The pressure at which Al2SbAs (P4/mmm) reaches a given mean nearest-neighbour distance

This part of the data set asks at which pressure the mean nearest-neighbour distance of Al2SbAs (P4/mmm) reaches 2.701 Å, within 0.002 Å. The answer comes from calculations with LDA in CP2K 2026.2. The data set contains runs for 0, 1, 2 and 4 GPa, and for no other settings.

The search starts at 0 GPa, where the result is 2.723 Å. At this point the value is too high. The search continues on the side given by the fact that pressure usually brings the atoms closer together, which leads to 1 GPa and a result of 2.711 Å. Following a straight line through the two most recent runs, the target would be met at roughly 1.8 GPa. At 2 GPa, the nearest setting, the result is 2.700 Å. The result is within the tolerance, so the search stops here.

The following table gives each of these runs in turn, in the same order as they were carried out.

| pressure (GPa) | mean nearest-neighbour distance (Å) |
|---|---|
| 0 | 2.723 |
| 1 | 2.711 |
| 2 | 2.700 |